# Finding the pressure that gives Zr3HfS8 (P-42m) a desired density

Suppose we need the density of Zr3HfS8 (P-42m) to be 4.83 g/cm³, within 0.01 g/cm³. Calculations with PBE in GPAW 26.7.0 tell us which pressure achieves this. Calculations are available only at the following settings: 0, 1.5, 3 and 6 GPa.

At 0 GPa, the first run gives 4.76 g/cm³. With the result too low, we can rely on a simple physical fact: pressure raises the density. The setting that this suggests next is 1.5 GPa, and it gives 4.83 g/cm³. This is close enough to 4.83 g/cm³ to end the search, which took two runs in total.